Exercise: at which biaxial strain in the (0001) plane does the basal-plane phonon-limited resistivity at 300 K of Ti2Ga (P6_3/mmc) reach 91 μΩ cm, within 2 μΩ cm? We answer this with PBEsol calculations in the unnamed code. Consider only -4.5, -3, -1.5 and 0 %, since runs at any other setting are not possible here.

Start with −1.5 %. The result is 71 μΩ cm.

Too low. To learn which way to move, a second run follows at −4.5 %, giving 53 μΩ cm.

The value moved away from the target, so we turn to 0 % on the other side. The result is 90 μΩ cm.

This lies within the tolerance, and the search ends.